## Which of the crystals of three elements came closest to the wanted minimum direct gap

Which of 9 crystals of three elements had a minimum direct gap of 3.16 eV, within 0.10 eV? To find out, we calculated the minimum direct gap of one candidate at a time, using G0W0@PBE in VASP. We did not relax the structures in this step. They had already been relaxed with PBE+D3(BJ). To guide the search, we used the mean atomic mass, which was already known for all candidates. The table below gives it.

```
candidate  structure  mean atomic mass (u)
LiHO             R3m                  7.98
MgSnO2          I4mm                 43.75
LiCuBr2        P-4m2                 57.57
SnPbP2          P3m1                 96.96
ZrSnO4         P-3m1                 45.66
HfTiCl8           P2                 51.00
HfSeS         P2_1/m                 96.51
WMoSe4         P-6m2                 99.28
Zn2PI           P3m1                 72.16
```

We used a trend seen in earlier results for crystals of three elements: those with a higher mean atomic mass mostly had a smaller minimum direct gap. This guided which candidate we picked.

We began with HfTiCl8 and obtained a minimum direct gap of 5.08 eV. The result was above the target. We therefore picked HfSeS, with a higher mean atomic mass of 96.51 u, and got 1.46 eV. We drew a straight line through the last two results. It reached the target at a mean atomic mass of about 75.14 u, so we took Zn2PI, the closest remaining candidate at 72.16 u. It gave 1.69 eV. We were below the target. Following the rule of thumb, we tried LiCuBr2, whose mean atomic mass of 57.57 u is lower. The result was 3.12 eV. This was the crystal we had been looking for, so the search stopped here.